**On locating a prescribed maximum zone-centre phonon frequency without LO shift among crystals of two elements**

It is asked which of 12 crystals of two elements has a maximum zone-centre phonon frequency without LO shift of 210.4 cm⁻¹, within 10.0 cm⁻¹. The maximum zone-centre phonon frequency without LO shift is calculated with MS2 in GPAW for one candidate at a time. Values of the mean atomic mass, known beforehand for every candidate, are collected in the following table.

```
candidate    structure  mean atomic mass (u)
AgI          rock salt                117.39
Li3Hg            Fm-3m                 55.35
SiGe       zinc blende                 50.36
RbH           P6_3/mmc                 43.24
NaCl         rock salt                 29.22
CdTe       zinc blende                120.00
AgBr         rock salt                 93.89
RbH          rock salt                 43.24
RbCl          P6_3/mmc                 60.46
PbS          rock salt                119.63
NbMo         CsCl type                 94.43
GaSb       zinc blende                 95.74
```

The choice is guided by a trend seen in earlier results for crystals of two elements: among them, a higher mean atomic mass mostly goes with a lower maximum zone-centre phonon frequency without LO shift. A value of 83.2 cm⁻¹ results for AgBr, the first candidate. Since the value falls short of the target, a candidate with a lower mean atomic mass is chosen, namely RbCl (60.46 u). The calculation yields 130.5 cm⁻¹. The value is too low. The next candidate is therefore RbH (P6_3/mmc), whose mean atomic mass is lower, at 43.24 u, and for which 541.6 cm⁻¹ is obtained. A straight line through the last two results places the target at a mean atomic mass of about 57.11 u. Of the candidates left, Li3Hg comes nearest, with 55.35 u, and it gives 362.2 cm⁻¹. The search closes without a crystal being identified. From the values computed so far and from the guiding rule, a mean atomic mass between 55.35 u and 60.46 u is indicated for the sought crystal. No candidate that remains untried lies within this range. The nearest value, 130.5 cm⁻¹, was found for RbCl.